**Screening crystals of two elements for a prescribed minimum direct gap**

The aim is to find, among 13 crystals of two elements, a crystal whose minimum direct gap equals 4.95 eV to within 0.20 eV. Candidates are evaluated successively by HSE06 calculations with VASP 6.6.1. The crystal structures were relaxed beforehand with PBEsol.

Known values of mean atomic mass for the candidates are given below.

```
candidate	structure	mean atomic mass (u)
GaN	rock salt	41.9
Cr2O3	R-3c	30.4
SiO2	P4_32_12	20.0
Mg3As2	Pn-3m	44.6
InP	wurtzite	72.9
Ba3Si2	P4_32_12	93.6
SnO2	C222_1	50.2
BaO	rock salt	76.7
SrO	rock salt	51.8
CuCl	rock salt	49.5
CdF2	fluorite	50.1
WN2	P-6m2	70.6
SiO2	P4_12_12	20.0
```

The choice of the next candidate is informed by earlier results for crystals of two elements, in which the minimum direct gap tends to be smaller where the mean atomic mass is higher.

Calculation of the minimum direct gap of CdF2, the first candidate, gives 5.79 eV.

This result is too high, so a crystal with a higher mean atomic mass is chosen next: SrO, with a mean atomic mass of 51.8 u. It gives 4.88 eV.

This identifies the crystal sought, and no further candidates need to be examined.